Our goal is to find, among 11 crystals of space group R3m that contain arsenic, a crystal with a bulk modulus of 51.0 GPa, to within 2.0 GPa. The bulk modulus is calculated with PET-MAD-S 1.6 in UPET, one candidate at a time.

We start from what earlier calculations tell us about the volume per atom of each candidate:

| candidate | volume per atom (Å³) |
|---|---|
| Al3Ga4As4P3 | 21.76 |
| BSbAsP | 19.23 |
| ZnCdAsI | 30.89 |
| GaIn4As2P3 | 25.69 |
| GaB6Sb2As5 | 16.16 |
| K4HgAsP | 36.78 |
| Al4As3P | 22.30 |
| AlGa4As5 | 22.84 |
| Al4In4SbAs3P4 | 25.07 |
| Ga5Sb4As | 27.69 |
| Ga4InAsP4 | 21.82 |

Earlier results give a useful rule for crystals of space group R3m that contain arsenic: where the volume per atom is larger, the bulk modulus is mostly lower. We let this guide the choice.

Starting with GaB6Sb2As5, the bulk modulus is 110.5 GPa. Too high. ZnCdAsI, whose volume per atom is 30.89 Å³, is larger in volume per atom and gives 28.9 GPa. A straight line through the two latest results crosses the target at a volume per atom of about 26.90 Å³. So we pick Ga5Sb4As, with 27.69 Å³, and get 51.9 GPa. This result is close enough to 51.0 GPa, which makes it the crystal we were after.